# Films that contain tungsten screened by surface energy

Our candidates are 13 films that contain tungsten. The goal is a surface energy of 2.80 J/m², within 0.09 J/m². Each calculation uses SevenNet-l3i5 in SevenNet and covers one crystal.

From earlier calculations, each candidate has a known mean nearest-neighbour distance. The table collects them.

```
candidate	crystal structure	film	mean nearest-neighbour distance (Å)
TiWN2(10-10)	P-3m1	7.4 Å	2.086
TiW6(110)	C2/m	4.3 Å	2.602
TaW2(001)	Fmmm	6.8 Å	2.770
Ti2WMoC4(010)	C2/m	4.6 Å	2.113
NbCr2WN2(100)	P4/nmm	6.0 Å	1.983
HfWO4(010)	Cmmm	10.5 Å	2.032
ReW2(001)	Fmmm	6.6 Å	2.675
MnCo2WP2(100)	Pmn2_1	7.1 Å	2.273
W4Mo(010)	Fmmm	8.9 Å	2.683
W2MoN3(11-20)	P-6m2	5.7 Å	2.073
HfWN2(11-20)	P-6m2	8.8 Å	2.124
WMo2(110)	I4/mmm	11.1 Å	2.692
WP2(010)	Cmc2_1	22.3 Å	2.278
```

Earlier results give us a rule of thumb for films that contain tungsten. When the mean nearest-neighbour distance is larger, the surface energy is mostly higher too. This guides which candidate we try.

1. We start with W2MoN3(11-20). The result is 1.60 J/m².
2. We are below the target. So we look for a larger mean nearest-neighbour distance. WP2(010), at 2.278 Å, gives 0.79 J/m².
3. This is further from the target than before, even though WP2(010) was chosen by the rule of thumb. Clearly the mean nearest-neighbour distance is not the only thing that matters. We keep going. We are below the target. So we look for a larger mean nearest-neighbour distance. TaW2(001), at 2.770 Å, gives 3.01 J/m².
4. Draw a straight line through the last two results. It reaches the target near a mean nearest-neighbour distance of 2.723 Å. The closest remaining candidate is WMo2(110) (2.692 Å), and it gives 2.85 J/m².

So the search ends here, after four runs. This is the crystal we wanted.